Among 10 crystals of four elements, one with a minimum direct gap of 0.63 eV (tolerance 0.10 eV) is sought. Each candidate is calculated in turn with PBEsol in the unnamed plane-wave code.

Each candidate's mean nearest-neighbour distance, taken from earlier calculations, is listed below.

```json
[
  {"candidate": "SrSc2ZrO6", "structure": "R32", "mean nearest-neighbour distance (Å)": 2.04},
  {"candidate": "BaHfIn2O6", "structure": "P4/mmm", "mean nearest-neighbour distance (Å)": 2.19},
  {"candidate": "Ga3SbAsP", "structure": "Imm2", "mean nearest-neighbour distance (Å)": 2.46},
  {"candidate": "SrAlGaSe4", "structure": "P4/nbm", "mean nearest-neighbour distance (Å)": 2.52},
  {"candidate": "CsInMoS4", "structure": "F-43m", "mean nearest-neighbour distance (Å)": 2.64},
  {"candidate": "Ca2TaBiO6", "structure": "Pmm2", "mean nearest-neighbour distance (Å)": 2.04},
  {"candidate": "Al4SbAs2P", "structure": "R3m", "mean nearest-neighbour distance (Å)": 2.45},
  {"candidate": "Ba3Zr2HfO9", "structure": "P-3m1", "mean nearest-neighbour distance (Å)": 2.26},
  {"candidate": "NaLaZr2O6", "structure": "P4/mmm", "mean nearest-neighbour distance (Å)": 2.21},
  {"candidate": "Na2AlGaS4", "structure": "I-4", "mean nearest-neighbour distance (Å)": 2.39}
]
```

For crystals of four elements, earlier results link a larger mean nearest-neighbour distance mostly to a smaller minimum direct gap. The next candidate is picked accordingly.

First: SrSc2ZrO6, giving 3.13 eV. Above the target, so a larger mean nearest-neighbour distance is needed: Ga3SbAsP, at 2.46 Å, gives 0.26 eV. A straight line through the last two results puts the target at a mean nearest-neighbour distance of about 2.41 Å. Nearest among those left is Na2AlGaS4 (2.39 Å), which gives 3.05 eV. The last two results, joined by a straight line, point to a mean nearest-neighbour distance near 2.45 Å. Al4SbAs2P, at 2.45 Å, comes nearest and gives 0.67 eV. This matches 0.63 eV within the tolerance, so this crystal is the one looked for.